## Matching a required formation energy within crystals that contain zinc

The target is a formation energy of -0.5639 eV/atom, with a tolerance of 0.0300 eV/atom, among 10 crystals that contain zinc. Each candidate is calculated separately with PET-OMAD-S in UPET 0.3.1.

Here is the mean nearest-neighbour distance of each candidate, taken from earlier calculations:

```
candidate    structure  mean nearest-neighbour distance (Å)
Zn2Cd2SeS3          Cm                                 2.40
Zn3Pb3TeS5        P3m1                                 2.47
MgZn2Si3N6        P31m                                 1.78
Mg2ZnSn2          P2/c                                 2.75
Zn3CdSeS3           Cm                                 2.36
K4ZnAsP            R3m                                 2.84
LiZn2Al2        P4/nmm                                 2.58
Zn3Te2Se        I4/mmm                                 2.67
Zn5CdTe3Se3         Cm                                 2.51
ZnHgS2             R3m                                 2.37
```

The choice follows a trend seen in earlier results for crystals that contain zinc: those with a larger mean nearest-neighbour distance mostly have a higher formation energy as well.

1. Starting with Mg2ZnSn2, the calculated formation energy is -0.0141 eV/atom.
2. To bring the value down, the next candidate has a smaller mean nearest-neighbour distance: Zn3CdSeS3 (2.36 Å). The result is -0.7210 eV/atom.
3. Drawing a straight line through the last two results gives a mean nearest-neighbour distance of roughly 2.45 Å. The closest remaining match is Zn3Pb3TeS5 at 2.47 Å, with a result of -0.4367 eV/atom.
4. The straight line through the two most recent results crosses the target at a mean nearest-neighbour distance of about 2.42 Å. Zn2Cd2SeS3, at 2.40 Å, is the closest candidate left and gives -0.6713 eV/atom.

After four runs, the search ends without a match. Going by the results so far and the rule that guided the search, the crystal we want should have a mean nearest-neighbour distance between 2.40 Å and 2.47 Å, but none of the untried candidates falls in that window. The closest result was that of Zn2Cd2SeS3, at -0.6713 eV/atom.